The aim is to find, among 9 crystals of space group P-3m1, one with a band gap of 1.9 eV, within a tolerance of 0.1 eV. The calculations use PBEsol in GPAW and are done one candidate at a time. Before these calculations, all structures had been relaxed with PBE. The mean atomic mass of each candidate is already known and is listed below.

```
candidate    mean atomic mass (u)
ZrHf                       134.86
Al3CoNi2                    42.88
Rb4AuRhC4                   68.98
AlGa4In3O12                 42.12
VMoAs2                      74.18
ScGa2InO6                   39.52
Ba3Ta2CdO9                  68.69
AlGa3Au4O8                  72.00
Mg2GeO4                     26.46
```

In earlier results for crystals of space group P-3m1, the band gap was mostly smaller when the mean atomic mass was higher. The next candidate is chosen with this in mind.

We start with Al3CoNi2. Its band gap is 0.0 eV.

The value lies below the target. The next candidate, Mg2GeO4, has a lower mean atomic mass of 26.46 u and yields 3.3 eV.

A straight line through the last two results puts the target at a mean atomic mass of about 33.43 u. Of the remaining candidates, ScGa2InO6 comes nearest (39.52 u), and it gives 1.9 eV.

The search therefore ends with this crystal.